Setting strain along [001] under uniaxial stress so that SiGeO4 (Cmmm) has the wanted density

PET-OMAD-S+D3(BJ) calculations in UPET are used to find the strain along [001] under uniaxial stress at which SiGeO4 (Cmmm) has a density of 5.383 g/cm³, to within 0.005 g/cm³. Calculations can be done at -2.4, -1.2, 0, +1.2 and +2.4 % only.

At 0 % the calculation gives 5.358 g/cm³.

The value so far is too low. Since stretching a crystal usually lowers its density, the next setting is −1.2 %, which gives 5.382 g/cm³. That is near enough to 5.383 g/cm³, so the search ends after two runs.